# Identifying a crystal of specified band gap among crystals that contain lithium

The question addressed is which of 13 crystals that contain lithium reaches a band gap of 4.1 eV, within 0.1 eV. The band gap is obtained candidate by candidate from PBE calculations in FLEUR MaX-R8.1. Structural relaxation was carried out beforehand with a different method, PBEsol.

The following table gives the known mean atomic mass for every candidate.

| candidate | mean atomic mass (u) |
|---|---|
| SrLiIn3P4 (P-43m) | 63 |
| SrLi4Se2Br2 (P4/mmm) | 48 |
| Li2HCl (R-3m) | 13 |
| LiGaO2 (P4/mmm) | 27 |
| Li2MgTl (Heusler) | 61 |
| BaLiBi (P-6m2) | 118 |
| LiLaAg2 (P4/mmm) | 90 |
| LiHg (CsCl type) | 104 |
| LiMgP (half-Heusler) | 21 |
| LiAg2As (Heusler) | 74 |
| Na2Li2TeO (R3m) | 34 |
| LiTi (CsCl type) | 27 |
| LiNiRhBi (F-43m) | 94 |

Since earlier results for crystals that contain lithium show a smaller band gap mostly where the mean atomic mass is higher, the candidates are chosen with this in view. The first candidate is LiNiRhBi, with a calculated band gap of 0.0 eV. Since the result is too low, the search moves to a lower mean atomic mass. The candidate Li2HCl, whose mean atomic mass is 13 u, gives 4.1 eV. It is thus the crystal that was sought, and the search ends here.